The question here is which pressure gives HfNiSn (half-Heusler) a lattice thermal conductivity at 300 K of 18.81 W/(m K), within 0.60 W/(m K). I calculated it with PET-OMAD-S in UPET 0.3.1. I have 0, 4, 8 and 12 GPa to choose from when setting up runs, and nothing in between.

I began with 0 GPa and got 14.68 W/(m K). The next run uses 4 GPa and gives 16.96 W/(m K). I chose it because the first run, made at the extreme setting, gave a result that was too low, so only settings on one side were left. From a linear estimate over the last two runs, the target should be near 7.2 GPa. The nearest setting I can use is 8 GPa: 19.99 W/(m K). Result of the search: no setting fits. 18.81 W/(m K) falls between the results for the neighbouring settings 4 GPa and 8 GPa, outside the tolerance of both. Closest is 8 GPa (19.99 W/(m K)). A straight line through the two results crosses the target at about 6.4 GPa.